Strain along [001] under uniaxial stress and the volume per atom of Co9S8 (Fm-3m)

The task is to find the strain along [001] under uniaxial stress that brings the volume per atom of Co9S8 (Fm-3m) to 13.15 Å³. A deviation of up to 0.01 Å³ is accepted. We use PBEsol in VASP. We can compute results at -3, -2, -1 and 0 %, and at no other setting.

The first run, at 0 %, gives 13.19 Å³. The value so far is too high. It is known that stretching a crystal usually gives it more volume. The next run therefore used −2 % and gave 13.07 Å³. A linear estimate from the last two runs points to about −0.7 %. We run the closest setting, −1 %, and get 13.13 Å³. The search stops here with no match. The results for −1 % and 0 % enclose the target of 13.15 Å³, but neither is close enough. Of the two, −1 % is closer, with 13.13 Å³. A linear estimate puts the target at about −0.7 %.